Selecting among crystals that contain zirconium by elastic constant C33

Among 10 crystals that contain zirconium, one is to be found whose elastic constant C33 equals 88.20 GPa within a tolerance of 9.00 GPa. The candidates are calculated one after another, with WC in SIESTA.

The volume per atom of each candidate is known from earlier calculations and is listed in the table below.

```
candidate   structure  volume per atom (Å³)
ZrAs         P6_3/mmc                 20.08
Sr2ZrPbO6      P4/mmm                 14.77
ZrO2         P4_2/nmc                 11.15
MgZr        CsCl type                 21.28
Zr2N2O         I4/mmm                 17.69
ZrN           WC type                 12.19
Sr3ZrTi2O9      P-3m1                 12.57
Li2ZrF6         P-31m                 11.18
MgZrN2           R-3m                 11.47
Ba2ZrPbO6      P4/mmm                 15.33
```

For crystals that contain zirconium, earlier results indicate that the elastic constant C33 is mostly lower where the volume per atom is larger. This trend is used in choosing the next candidate. A first calculation is made for Li2ZrF6, giving 110.47 GPa. A value above the target calls for a crystal with a larger volume per atom. The choice falls on MgZrN2 (11.47 Å³), which yields 339.76 GPa. Against expectation, MgZrN2 has taken the search further from the target. Thus the volume per atom alone does not decide the outcome, and further candidates must be tried. As the result is too high, Zr2N2O is taken next, its volume per atom of 17.69 Å³ being larger. The calculation gives 277.55 GPa. Since the result exceeds the target, the next candidate should have a larger volume per atom. MgZr is chosen (21.28 Å³), and 89.92 GPa is obtained. Since the target of 88.20 GPa is met within the tolerance, this crystal is taken as the answer.